Target: a Fermi velocity of 8.30 ×10⁵ m/s for Ir (fcc), with a tolerance of 0.02 ×10⁵ m/s. We vary the pressure and calculate each case with r2SCAN in VASP. The available runs are at 0, 4, 8 and 12 GPa only.

We start at 0 GPa and get 8.18 ×10⁵ m/s. The first run used a setting at the end of the range. Its result was too low. Only settings on one side remain. The next run uses 4 GPa. It gives 8.29 ×10⁵ m/s. The result matches 8.30 ×10⁵ m/s within the tolerance, which ends the search after two runs.